### Effect of pressure on the lattice parameter b of Zn2CrTe3 (Imm2), with a target value in view

Question: what pressure gives Zn2CrTe3 (Imm2) a lattice parameter b of 13.0329 Å, within 0.0300 Å? The runs below use PBE as implemented in VASP 6.6.1. I can run calculations only at the following settings: 0, 1.5, 3 and 6 GPa.

Run one, at 3 GPa: 12.9060 Å. The value so far is too low. Since pressure usually shortens the lattice parameters, I moved to 0 GPa, which gives 13.2094 Å. A linear estimate from the two latest runs gives about 1.7 GPa. The closest setting I can use is 1.5 GPa. It gives 13.0505 Å. This meets the target within the tolerance, which ends the search after three runs.